Target: a mean nearest-neighbour distance of 2.21 Å, with a tolerance of 0.02 Å. Candidates: 10 crystals of space group I4/mmm that contain nickel. Each is calculated in turn with PBEsol in GPAW 26.7.0. The mean atomic mass of each candidate is already known and listed below:

| candidate | mean atomic mass (u) |
|---|---|
| Al2Ni | 37.6 |
| CeNi2Ge2 | 80.6 |
| LuNi2B2C | 54.3 |
| CeNi2As2 | 81.5 |
| Be3Ni | 21.4 |
| CoNi2Sn6 | 98.7 |
| NiMo2 | 83.5 |
| YNi2Ge2 | 70.3 |
| TaNi3 | 89.3 |
| Ga4Ni | 67.5 |

We choose candidates with one rule in mind: in earlier results for crystals of space group I4/mmm that contain nickel, those with a higher mean atomic mass mostly had a larger mean nearest-neighbour distance.

1. We start with Al2Ni. Its mean nearest-neighbour distance comes out as 2.53 Å.
2. The last value is too high. A lower mean atomic mass points to Be3Ni, at 21.4 u, which gives 2.22 Å.

The value is within the tolerance, so the search ends with this crystal after two runs.